### Strain along [100] under uniaxial stress needed for a chosen density in MoO3 (P2_1/m)

This search uses rev-vdW-DF2 in VASP 6.6.1 to find out at which strain along [100] under uniaxial stress the density of MoO3 (P2_1/m) comes to 4.657 g/cm³, within 0.005 g/cm³. For this, the options are -3, -1.5, 0, +1.5 and +3 %, with nothing outside that list.

The first run, at 0 %, gives 4.682 g/cm³. The value so far is too high. Since stretching a crystal usually lowers its density, the next run uses +1.5 %, which gives 4.657 g/cm³. This is close enough to 4.657 g/cm³, and the search ends.